Pressure and the volume per atom of ZnAu (CsCl type)

The aim is to find the pressure at which the volume per atom of ZnAu (CsCl type) reaches 14.91 Å³, within 0.05 Å³. Calculations with LDA in GPAW are used to answer this. Runs can be carried out at 0, 5, 10 and 15 GPa, and at no other settings.

A first calculation is made at 5 GPa and gives 14.48 Å³. As the result is too low and pressure lowers the volume per atom, the search moves to 0 GPa. That run gives 14.91 Å³. This lies within the tolerance, and the search ends.